The volume per atom of GaSb (zinc blende) depends on the biaxial strain in the (001) plane, and PBEsol runs in VASP 6.6.1 are used to find where it reaches 28.2 Å³, within 0.1 Å³. Only the settings -3.6, -2.4, -1.2 and 0 % are supported for runs.

The first run, at 0 %, gives 28.5 Å³.

-2.4 % is chosen next because the value is too high and stretching a crystal usually gives it more volume. The calculation returns 27.8 Å³.

The linear estimate from the last two runs is about -1.0 %. The run at -1.2 %, the closest available setting, gives 28.1 Å³.

That lies within the tolerance, which ends the search.